We want to find the pressure at which ZnSiN2 (R3m) has a minimum direct gap of 0.764 eV, give or take 0.010 eV. To get there, we run PBE+D3(BJ) in VASP. The runs are limited to 0, 3, 6 and 9 GPa, with nothing in between.

Our first run is at 0 GPa, and it comes out at 0.694 eV. Here the first run already used the outermost setting and landed too low. With only one side left to try, we take 3 GPa, and the result is 0.768 eV. This result meets the target within the tolerance, and with two runs made, we're finished.